The task is to find the pressure at which InAu2 (P6_3/mmc) has a lattice parameter a of 4.83 Å, within 0.01 Å, using PBE in VASP 6.6.1. The choice is limited to 0, 5, 10 and 15 GPa, since runs are possible only there.

Starting at 5 GPa, the value is 4.76 Å. 0 GPa comes next and gives 4.83 Å. It was chosen because the value so far is too low and pressure usually shortens the lattice parameters. That lies close enough to the target of 4.83 Å, and the search stops here.